Search over 13 crystals of space group R3m that contain sulfur for a minimum direct gap of 1.3 eV within 0.1 eV. Method: PBEsol in FLEUR MaX-R8.1, one candidate per run. Structures: relaxed with PBE before these calculations. The table gives the known mean atomic mass for every candidate.

```json
[
  {"candidate": "SnPbTeS", "mean atomic mass (u)": 121},
  {"candidate": "Cd5Se2S3", "mean atomic mass (u)": 82},
  {"candidate": "MgCdS2", "mean atomic mass (u)": 50},
  {"candidate": "MgHgS2", "mean atomic mass (u)": 72},
  {"candidate": "CdPbS2", "mean atomic mass (u)": 96},
  {"candidate": "Zn2TeS", "mean atomic mass (u)": 73},
  {"candidate": "CdZnS2", "mean atomic mass (u)": 60},
  {"candidate": "ZnS", "mean atomic mass (u)": 49},
  {"candidate": "Zn2SeS", "mean atomic mass (u)": 60},
  {"candidate": "MgPbS2", "mean atomic mass (u)": 74},
  {"candidate": "Cd5SeS4", "mean atomic mass (u)": 77},
  {"candidate": "CuSbSO", "mean atomic mass (u)": 58},
  {"candidate": "ZnHgS2", "mean atomic mass (u)": 83}
]
```

The choice is guided by earlier results for crystals of space group R3m that contain sulfur: a higher mean atomic mass mostly means a smaller minimum direct gap.

Start with ZnS: 1.9 eV. The result is too high. MgHgS2, with the higher mean atomic mass of 72 u, follows and gives 0.6 eV. Too low, hence MgCdS2, with mean atomic mass 50 u, which is lower. It gives 1.7 eV. The last two results, joined by a straight line, point to a mean atomic mass near 58 u. CuSbSO, at 58 u, comes nearest and gives 1.4 eV. So this crystal is the one sought.